The question is at which biaxial strain in the (010) plane the mean nearest-neighbour distance of CaSO4 (Cmcm) comes to 1.6009 Å, within 0.0010 Å. It is settled by PBEsol calculations run in VASP 6.6.1. Calculations are available at -4.5, -3, -1.5 and 0 % and at no other settings.

First run at 0 % gives 1.6270 Å. Next run: -1.5 %, chosen because the value is too high and stretching a crystal usually moves its atoms apart. It gives 1.6180 Å. A straight line through the last two runs reaches the target at about -4.4 %. The nearest available setting is -4.5 %, which gives 1.6009 Å. Close enough to 1.6009 Å, and the search stops here.

All runs above, in order of execution:

```
strain (%),mean nearest-neighbour distance (Å)
0,1.6270
-1.5,1.6180
-4.5,1.6009
```